**Finding the biaxial strain in the (0001) plane that gives TiPt4Te6Se4 (P3m1) a set density**

VASP calculations with rev-vdW-DF2 guide the search. The target is a density of 8.77 g/cm³ for TiPt4Te6Se4 (P3m1), within 0.01 g/cm³. We vary the biaxial strain in the (0001) plane. We restrict the search to the settings we can compute, which are -1.2, 0, +1.2 and +2.4 %.

The first run, at -1.2 %, gives 8.98 g/cm³. Our current result is too high. Because stretching a crystal usually lowers its density, we choose +1.2 % next. That run gives 8.84 g/cm³. We draw a straight line through the last two results. It hits the target near +2.4 %. We run at +2.4 %, the closest setting, and get 8.77 g/cm³. This is close enough. We end the search here.